Finding the thickness of a film with (001) faces that gives Sr2NF (Fd-3m) a target electron affinity

We determine the thickness of a film with (001) faces at which the electron affinity of Sr2NF (Fd-3m) reaches 1.540 eV within 0.006 eV, using PBEsol calculations in the unnamed code. The accessible settings are limited to 5.3, 7.9, 10.6 and 13.2 Å.

The first run, at 13.2 Å, gives 1.518 eV. Starting from the outermost setting produced a result that was too low. This leaves one side of the range, and 7.9 Å is tried next, giving 1.602 eV. The target lies between the results at 7.9 Å and 13.2 Å, so 10.6 Å is tried next. It gives 1.542 eV. Since this matches the target of 1.540 eV within the tolerance, no further runs are needed.